Selection from crystals that contain fluorine on the basis of minimum direct gap

Which of 14 crystals that contain fluorine has a minimum direct gap of 4.20 eV, within 0.30 eV? Candidates are calculated one by one, using G0W0@PBE in VASP 6.6.1. The geometries used here are those obtained from an earlier relaxation with LDA. Each candidate's mean atomic mass is known in advance, as shown here.

```
candidate,mean atomic mass (u)
AgBiF4 (R-3m),65.47
NaBr2F (P4/mmm),50.45
KF (rock salt),29.05
TiOF2 (P4/mmm),25.47
CaClF (P4/nmm),31.51
NaBrF (I4/mmm),40.63
LiF (rock salt),12.97
RbF (rock salt),52.23
NaYF4 (R-3m),31.31
PbF2 (fluorite),81.73
K2SiF6 (Fm-3m),24.47
NaGaF4 (R-3m),28.12
Cs2YAgF6 (Fm-3m),57.66
CsBr2F (P4/mmm),77.93
```

In crystals that contain fluorine, earlier calculations show the minimum direct gap tending to be smaller when the mean atomic mass is higher. Candidates are chosen with this in mind.

1. The first candidate is NaYF4, with a minimum direct gap of 10.57 eV.
2. Being too high, this points towards a higher mean atomic mass. The candidate CsBr2F, with a mean atomic mass of 77.93 u, gives 4.30 eV.

This crystal meets the requirement, and no further candidates need checking.